# Finding the pressure that gives Ru (hcp) a chosen elastic constant C33

The aim is to find the pressure for which Ru (hcp) has an elastic constant C33 of 667.7 GPa, with a tolerance of 5.0 GPa. Each run is a calculation with PET-OMAD-S in UPET 0.3.1. Keep in mind that runs exist for 0, 3, 6 and 9 GPa only.

We start at 0 GPa, which gives 635.9 GPa. With the first run at the edge of the range and its value too low, there is just one direction left. We continue with 3 GPa and obtain 659.2 GPa.

That moved in the right direction but fell short, so we go on to 6 GPa and get 681.8 GPa. For the settings available, 667.7 GPa cannot be hit. It lies between the results of the neighbouring settings 3 GPa and 6 GPa, and neither is within the tolerance. The nearest result is 659.2 GPa, from 3 GPa. Drawing a straight line between the two gives about 4.1 GPa for the target.